Here we have 11 crystals of space group Fm-3m that contain chlorine, and we want the one whose mean nearest-neighbour distance is 2.6313 Å, within 0.0200 Å. We'll compute mean nearest-neighbour distance candidate by candidate with PBE in VASP.

We start from the mean atomic mass of each candidate, which is already known:

| candidate | mean atomic mass (u) |
|---|---|
| Cs2NaLaCl6 | 64.0 |
| Cs2InCuCl6 | 65.7 |
| Li6CdCl8 | 29.2 |
| K2AlAgCl6 | 42.6 |
| Cs2GeCl6 | 61.2 |
| Cs2AgBiCl6 | 79.5 |
| Li6CuCl8 | 25.9 |
| K2LuAgCl6 | 57.4 |
| Cs2NaYCl6 | 59.0 |
| Cs2LiLaCl6 | 62.4 |
| Cs2LaTlCl6 | 82.2 |

Looking at earlier results for crystals of space group Fm-3m that contain chlorine, we see that a higher mean atomic mass usually comes with a larger mean nearest-neighbour distance. That tells us where to look. We start with Cs2LaTlCl6, and its mean nearest-neighbour distance comes out at 3.0858 Å. Too high. Next is K2AlAgCl6, whose mean atomic mass is lower at 42.6 u, and it gives 2.6338 Å. This one meets the target of 2.6313 Å within the tolerance, which makes it the crystal we were after.